The question is at which biaxial strain in the (001) plane the mean nearest-neighbour distance of ZrAs (rock salt) reaches 2.6950 Å, within 0.0005 Å. I answer it with PET-OMAD-S calculations in UPET 0.3.1. I can run the calculations only at the following settings: 0, +0.5, +1 and +1.5 %.

The first run, at 0 %, gives 2.7020 Å. I began at the extreme setting of the range. That result was above the target, which leaves only the settings on one side. With +1 % I get 2.6951 Å. This is close enough to 2.6950 Å, so no further run is needed.